## Dependence of the band gap of BaTiO3 (cubic perovskite) on shear strain between [001] and [110]

At what shear strain between [001] and [110] does the band gap of BaTiO3 (cubic perovskite) come to 1.70 eV, within 0.01 eV? Calculations with PBEsol in GPAW answer this. The runs are restricted to 0, +1.2, +2.4 and +3.6 %.

The search starts at 0 %, with 1.77 eV. The next run uses +1.2 % and gives 1.73 eV. It lies on the only remaining side, because the first run, at an extreme setting, was too high. A linear estimate places the target at about +2.1 %. The run at the nearest setting, +2.4 %, yields 1.70 eV. This meets the target within the tolerance and concludes the search.